The question was at which strain along [0001] under uniaxial stress the minimum direct gap of B2SbAs (R3m) would come to 1.43 eV, with a tolerance of 0.01 eV. Calculations with PBEsol in VASP 6.6.1 were used to answer it. Runs were limited to -2, -1, 0, +1 and +2 %, and the answer was sought among these settings only.

The search began with a run at 0 % and a result of 1.38 eV. This came out too low, but one run alone did not show the direction, so a second run followed at +2 %, giving 1.46 eV.

From the last two runs, a linear estimate placed the target near +1.2 %. We used the closest available setting, +1 %, and obtained 1.42 eV. This was within the tolerance, and the search ended there.